### Which of the crystals of space group Cmmm has the wanted mean nearest-neighbour distance?

Using Quantum ESPRESSO with PBEsol, we calculate the mean nearest-neighbour distance of 9 crystals of space group Cmmm one at a time until one comes within 0.0300 Å of 2.0125 Å.

Each candidate's mean atomic mass is known in advance, as the following table shows.

```
candidate,mean atomic mass (u)
HfSi,103.29
LiInF4,32.96
Al4NiPt2Ir,93.63
HfTa3,180.33
MgTa2O6,53.58
CrNiF4,31.11
TaCrO4,49.49
Mg3ZnS4,33.32
Al4CoIr,59.85
```

Looking at earlier results for crystals of space group Cmmm, a higher mean atomic mass usually comes with a larger mean nearest-neighbour distance. The search makes use of this.

The first candidate is CrNiF4, with a mean nearest-neighbour distance of 1.9710 Å. With the result below the target, we try Mg3ZnS4, whose mean atomic mass of 33.32 u is higher. Its result is 2.5547 Å. Since the result is above the target, the next candidate should have a lower mean atomic mass. We pick LiInF4 (32.96 u), which gives 2.0106 Å. This crystal fits the target of 2.0125 Å, which ends the search.